# TaNb3V2C6 (C2/m): adjusting the strain along [010] under uniaxial stress to reach a set volume per atom

Suppose we need TaNb3V2C6 (C2/m) with a volume per atom of 10.507 Å³, within 0.006 Å³. Which strain along [010] under uniaxial stress achieves this? Calculations with PET-MAD-S 1.6 in UPET will tell. Calculations are available only at the following settings: -0.8, 0, +0.8 and +1.6 %.

Starting at 0 %, the calculation yields 10.551 Å³. Physics tells us that stretching a crystal usually gives it more volume. With the current value too high, the search moves to −0.8 %, which gives 10.509 Å³. With this result inside the tolerance, the search ends after two runs.